I looked for one of 16 crystals of space group I4/mmm that contain oxygen with a volume per atom of 13.89 Å³ within 0.20 Å³, calculating the candidates one by one with PBE+U in VASP 6.6.1.

Here are the candidates with their mean atomic mass, which we already know:

| candidate | mean atomic mass (u) |
|---|---|
| Sr2Tl2NiO6 | 67.15 |
| Sr2VPO6 | 35.32 |
| Sr2MnIn2O6 | 50.53 |
| Ba2SrV2O6 | 50.92 |
| Ba2VSbO6 | 54.34 |
| Sr5Fe2IrO10 | 50.11 |
| Eu3Ti2O7 | 55.30 |
| La4Co2NiO10 | 52.48 |
| Sr2FeRuO6 | 42.81 |
| SrGd2Sc2O7 | 50.34 |
| Ba2Tl2FeO6 | 75.93 |
| Sr4Ti2MnO10 | 38.89 |
| La2Mn3Ag2O10 | 48.14 |
| Li2LaV2O7 | 30.56 |
| Ca2VMnO6 | 28.20 |
| K2SrV2O7 | 31.64 |

Earlier results for crystals of space group I4/mmm that contain oxygen show that those with a higher mean atomic mass mostly have a larger volume per atom, and I used that to guide the choice.

1. First up was Sr2MnIn2O6, at 14.71 Å³.
2. That is too high, so the next candidate had a lower mean atomic mass: Sr2FeRuO6, at 42.81 u. It gave 12.43 Å³.
3. Drawing a straight line through the two latest results gives about 47.75 u for the mean atomic mass. La2Mn3Ag2O10, at 48.14 u, is the nearest of the remaining crystals, and its result was 12.16 Å³.
4. The result for La2Mn3Ag2O10 moved away from the target, against the rule of thumb, so the mean atomic mass is clearly not all that counts. With the result too low, I turned to SrGd2Sc2O7, which has a higher mean atomic mass (50.34 u), and obtained 13.93 Å³.

So the answer is SrGd2Sc2O7, at 13.93 Å³, found in four runs.